Adjusting the pressure to obtain a target lattice parameter a for SrMgHfTiO6 (F-43m)

The aim was to find the pressure at which the lattice parameter a of SrMgHfTiO6 (F-43m) reached 7.8798 Å within 0.0050 Å. This was determined from PBEsol calculations in ABINIT. The grid of settings comprised 0, 2, 4 and 8 GPa only.

At 0 GPa, the initial calculation yielded 7.9070 Å. The value obtained so far was too high. Since pressure usually shortens the lattice parameters, the next run used 2 GPa, which gave 7.8789 Å. This agreed with the target of 7.8798 Å within the tolerance, and no more runs were needed after two runs. An interpolation of the results indicated that exactly 7.8798 Å would be obtained at roughly 1.94 GPa.